The volume per atom of crystals of space group I4/mmm: a targeted search

This page records a search among 14 crystals of space group I4/mmm for a volume per atom of 13.10 Å³ (tolerance 1.00 Å³). Each candidate was calculated individually with PET-OMat-S+D3(BJ) as implemented in UPET.

The known mean atomic masses of the candidates are as follows.

| candidate | mean atomic mass (u) |
|---|---|
| Cs2Ca2BrCl5 | 60.3 |
| Cs4NaLiSb2Cl12 | 61.5 |
| Ag4WO4 | 75.5 |
| La2MgO4 | 52.3 |
| Ca5Se4O | 53.2 |
| Na2La2SbCl5 | 62.3 |
| GeF4 | 29.7 |
| Au5HCl4 | 112.8 |
| Sc3Ga2N5 | 34.4 |
| Ba4Sb2O | 115.5 |
| Ca2SiO4 | 24.6 |
| Sc3Al2N5 | 25.9 |
| Mg2CdO3 | 34.8 |
| Cs2Ca2Br5Cl | 78.1 |

For crystals of space group I4/mmm, earlier results indicate that the volume per atom is mostly larger where the mean atomic mass is higher. The choice of candidates follows this tendency.

The value obtained for Cs2Ca2Br5Cl, the starting candidate, is 35.87 Å³.

The value lies above the target. Ca2SiO4, whose mean atomic mass is lower at 24.6 u, is therefore calculated next and gives 10.63 Å³.

Linear estimate from the last two points: target at a mean atomic mass of about 29.8 u. Closest remaining candidate: GeF4, at 29.7 u. Result: 12.76 Å³.

The value 12.76 Å³ obtained for GeF4 satisfies the target, so no further candidates are calculated.